The aim was to find, among 11 crystals that contain selenium, one whose maximum zone-centre phonon frequency without LO shift is 240.77 cm⁻¹ to within 6.00 cm⁻¹, calculating candidates one after another with MACE-MPA-0 in MACE.

The table below lists the mean nearest-neighbour distance of each candidate, as known from earlier calculations.

| candidate | structure | mean nearest-neighbour distance (Å) |
|---|---|---|
| CdCu2GeSe2S2 | C2 | 2.37 |
| CuPSe | Pnma | 2.25 |
| GeTeSe4 | Cmmm | 2.66 |
| Pb2TeSe | P4/mmm | 3.21 |
| Mg2Zn3CdSe6 | P3m1 | 2.53 |
| Ge4Te3Se | P4/mmm | 2.92 |
| AlInSe3 | R32 | 2.62 |
| Zn3CdTe2Se2 | Pm | 2.57 |
| Ba4BiPSe | I4mm | 3.13 |
| GaInBi2Se6 | P-6m2 | 2.71 |
| Zn2InAgSe4 | Cm | 2.52 |

Since crystals that contain selenium with a larger mean nearest-neighbour distance have mostly shown a lower maximum zone-centre phonon frequency without LO shift in earlier results, the candidates are chosen with this in mind.

The first candidate is Pb2TeSe, whose maximum zone-centre phonon frequency without LO shift comes out as 73.13 cm⁻¹. The result is under the target, so the next choice was AlInSe3, with its smaller mean nearest-neighbour distance of 2.62 Å. It gives 252.20 cm⁻¹. A straight line through the last two results puts the target at a mean nearest-neighbour distance of about 2.66 Å. Of the remaining candidates, GeTeSe4 (2.66 Å) comes nearest, and it gives 164.32 cm⁻¹. Taken together, the results so far and the rule guiding the search place the wanted crystal at a mean nearest-neighbour distance between 2.62 Å and 2.66 Å, but none of the remaining untried candidates falls in that range. The closest result was that of AlInSe3, at 252.20 cm⁻¹, so the search ends here after three runs without a match.